Among 11 crystals that contain cobalt, one with a density of 8.931 g/cm³ (tolerance 0.400 g/cm³) is sought. Each candidate is calculated in turn at the PBE level in the unnamed code.

The following table lists the candidates with their mean atomic masses, which are known beforehand.

```
candidate           mean atomic mass (u)
Fe3CoGe4 (R3)                      64.62
La2AlCo2C (Immm)                   72.45
CoW2 (cubic Laves)                142.20
CoSi3 (Fm-3m)                      35.80
CoH4 (R-3m)                        12.59
TlCo2 (P6/mmm)                    107.42
AlCo (CsCl type)                   42.96
CoSn (R-3m)                        88.82
Al4Co (Pm-3m)                      33.37
Al4CoNi3 (Im-3m)                   42.87
CoW2 (P-62m)                      142.20
```

The selection uses a trend from earlier results for crystals that contain cobalt: where the mean atomic mass is higher, the density is mostly higher.

The search starts with AlCo, which gives 6.149 g/cm³.

Below target. Next is La2AlCo2C, with a higher mean atomic mass (72.45 u). Result: 6.273 g/cm³.

Too low. Moving to a higher mean atomic mass, the next run is CoSn (mean atomic mass 88.82 u), with a result of 8.930 g/cm³.

This meets the target of 8.931 g/cm³, so the search ends with this crystal after three runs.